The band gap of Cd2Bi2S4IBr (Cm) as a function of biaxial strain in the (001) plane

The question taken up next concerns Cd2Bi2S4IBr (Cm): which biaxial strain in the (001) plane gives it a band gap of 2.45 eV, to within 0.01 eV? It is settled by calculations with HSE06@PBE in GPAW. Before these calculations, all structures were relaxed with r2SCAN. Calculations are available at 0, +1.2, +2.4 and +3.6 % and at no other settings.

At 0 %, the starting point, the result is 2.52 eV. The first run was placed at one end of the range of settings, and its result came out too high. Only settings on one side are left to try, so the search moves to +1.2 %, which gives 2.45 eV. The target of 2.45 eV is thereby met within the tolerance, after two runs in all.